Finding the biaxial strain in the (001) plane that gives Al8CoCu3 (C2) a chosen volume per atom

Calculations with PET-MAD-S 1.6 in UPET seek the biaxial strain in the (001) plane at which the volume per atom of Al8CoCu3 (C2) equals 14.34 Å³, within 0.01 Å³. Runs can be made at 0, +0.5, +1 and +1.5 % only.

At 0 %, the first result is 14.19 Å³. So far the value was too low. The search moved to +1 % because stretching a crystal usually gives it more volume. This run gave 14.28 Å³. By a linear estimate, the target lies at about +1.67 %. The run is made at +1.5 %, the nearest possible setting. It yields 14.34 Å³. This is within the tolerance, and the search ended.